Using VASP with LDA, runs at several settings were made to find the biaxial strain in the (0001) plane at which the density of ScInCu2O4 (P-3m1) is 5.64 g/cm³, within 0.01 g/cm³. Only the settings -1, 0, +1 and +2 % were available for the runs.

A first run was made at +2 % and gave 5.56 g/cm³. Physics gives a clear hint here: stretching a crystal usually lowers its density. With the value too low, the next setting to try was 0 %, and it produced 5.71 g/cm³. From a linear estimate based on the last two runs, the target should be reached at about +0.9 %. Running at the nearest available setting, +1 %, gives 5.64 g/cm³. That is within the tolerance, so this run concluded the search.